Selection of a crystal by ionisation energy from sheets that contain titanium

This search looked for a crystal among 15 sheets that contain titanium whose ionisation energy came to 5.87 eV within 0.05 eV, calculating each candidate in turn with HSE06 in VASP. Before these calculations, all structures had been relaxed using PBE. The following table gives the band gap of the candidates, as found in earlier calculations.

```
candidate,band gap (eV)
Zr2TiSe2S4,1.184
Hf2TiSe2S4,1.155
ZrTiSnS6,1.302
TiCl3,2.597
TiSe2,1.478
TiMoTe2Se2,0.392
TiBrN,1.552
ZrTiPtS6,1.691
ZrHfTiSe6,0.896
TiSeS,1.136
TiS3,1.151
Zr3TiS8,1.544
Hf2TiSeS5,1.242
Ti2SeS3,1.308
TiO2,4.247
```

In earlier results for sheets that contain titanium, those with a larger band gap had mostly shown a higher ionisation energy. The candidates were selected on this basis. First, Zr3TiS8 was calculated, giving 6.87 eV. Since the value was above the target, the search moved to a smaller band gap with TiMoTe2Se2, at 0.392 eV, which gave 5.42 eV. A linear estimate through the last two results suggested a band gap near 0.750 eV. The nearest remaining candidate, ZrHfTiSe6 at 0.896 eV, yielded 5.87 eV. With this result, the crystal that had been sought was found after three runs.